This search targets a density of 11.71 g/cm³ (within 0.01 g/cm³) for PdPt3Si2Ge2 (Pm) by varying the biaxial strain in the (010) plane. All runs use r2SCAN in VASP 6.6.1. I could only run calculations at -0.75, 0, +0.75 and +1.5 %, so the answer is restricted to these settings.

I start at -0.75 % and obtain 11.87 g/cm³. At this point my result was too high. It is known that stretching a crystal usually lowers its density, so the next setting I chose was +0.75 %, and it yielded 11.71 g/cm³. The result agrees with 11.71 g/cm³ within the tolerance, which concluded the search. In total I made two runs.